## Searching films that contain platinum for a target work function

The work function of 12 films that contain platinum is calculated one by one with PBEsol in GPAW until one comes within 0.1 eV of 3.5 eV. Earlier calculations give the following mean nearest-neighbour distance for each of the candidates.

| candidate | crystal structure | film | mean nearest-neighbour distance (Å) |
|---|---|---|---|
| PtGe(001) | Pnma | 15.2 Å | 2.49 |
| Al4CuPt(100) | I422 | 9.1 Å | 2.50 |
| BaPtGe(001) | P2_13 | 13.5 Å | 2.65 |
| Ba2AuPtAs2(11-20) | P-6m2 | 8.8 Å | 2.72 |
| Pt3Ge(010) | C2/m | 7.8 Å | 2.46 |
| PtSn(10-10) | NiAs type | 10.7 Å | 2.70 |
| Ga3Pt2(0001) | P-3m1 | 15.6 Å | 2.56 |
| PtSi(100) | Pnma | 5.6 Å | 2.38 |
| TiPtGe2(010) | Pmc2_1 | 19.3 Å | 2.53 |
| Al2Pt3Ge(110) | – | 13 Å, Ge at the surface | 2.60 |
| CuPt(10-10) | R-3m | 3.9 Å | 2.53 |
| Ga2InPt2(0001) | – | 10 Å, In at the surface | 2.58 |

Since earlier results for films that contain platinum show that those with a larger mean nearest-neighbour distance mostly have a smaller work function, the mean nearest-neighbour distance of each candidate offered a guide to where its work function would lie. The first candidate is PtSi(100), and its work function comes out as 5.2 eV. The result lies above the target. The next candidate therefore has a larger mean nearest-neighbour distance: Al2Pt3Ge(110), at 2.60 Å, which gives 4.6 eV. With the value too high, a candidate with a larger mean nearest-neighbour distance follows. Ba2AuPtAs2(11-20), whose mean nearest-neighbour distance is 2.72 Å, gives 3.4 eV. The search ends here, as this crystal is the one that was looked for.